**Finding the biaxial strain in the (0001) plane that gives WMoN2 (P-3m1) the wanted density**

We look for the biaxial strain in the (0001) plane at which WMoN2 (P-3m1) has a density of 12.2 g/cm³, within 0.1 g/cm³, and run PBEsol calculations in SIESTA 5.4.2 to find it. Only 0, +1.2, +2.4 and +3.6 % are available as settings for the runs.

Starting at 0 %, we obtain 12.9 g/cm³.
The current value is too high. Physics tells us that stretching a crystal usually lowers its density. On that basis we pick +1.2 % next and get 12.7 g/cm³.
Fitting a straight line to the last two runs puts the target near +4.2 %. We take +3.6 %, the closest setting, which yields 12.2 g/cm³.
With this result inside the tolerance, the search is complete.